A crystal with a band gap of 1.3 eV, within 0.2 eV, was searched for among 14 crystals of space group P2_1. To this end, the band gap was computed with VASP, using HSE06, for one candidate at a time. All calculations were performed on geometries previously relaxed with PBEsol. The mean atomic mass of each candidate, which is already known, is listed in the following table.

\begin{tabular}{lr}
\hline
candidate & mean atomic mass (u) \\
\hline
ScTaO4 & 48.3 \\
TiNbNO3 & 33.8 \\
ScAlInN3 & 38.1 \\
AlNO4 & 17.5 \\
Fe2SbAsS2 & 62.1 \\
Pd2SiGe & 78.4 \\
ZrNbNO3 & 41.0 \\
K2ZnCdO3 & 43.4 \\
Pt2Bi3P & 174.7 \\
SiGeAs2O & 53.3 \\
LuNbO4 & 55.3 \\
HfNbNO3 & 55.6 \\
ZrHfTi2O8 & 41.1 \\
WTeO6 & 50.9 \\
\hline
\end{tabular}

Among crystals of space group P2_1, a higher mean atomic mass has been found in earlier results to go mostly with a smaller band gap, and the selection was guided accordingly.

Initially, TiNbNO3 was calculated, and its band gap was found to be 3.4 eV. As the value was too high, Fe2SbAsS2 was taken next because of its higher mean atomic mass of 62.1 u. A value of 1.4 eV was obtained. This crystal matches the target of 1.3 eV within the tolerance and was accordingly taken as the result of the search.